Here is a search problem. For Cr3Co3Ir2 (P-6m2), at which biaxial strain in the (0001) plane does the volume per atom come to 11.71 Å³ within 0.02 Å³? The runs use PET-MAD-S 1.6 in UPET 0.3.1. For this exercise, a calculation can be done at -0.8, 0, +0.8 and +1.6 %, but not in between or beyond these values.

Our first try is at 0 %, and it comes out at 11.59 Å³. The current value is too low, and stretching a crystal usually gives it more volume. Both together point to +0.8 % as the next setting. Running it gives 11.72 Å³. That is close enough to the target of 11.71 Å³, and we can stop.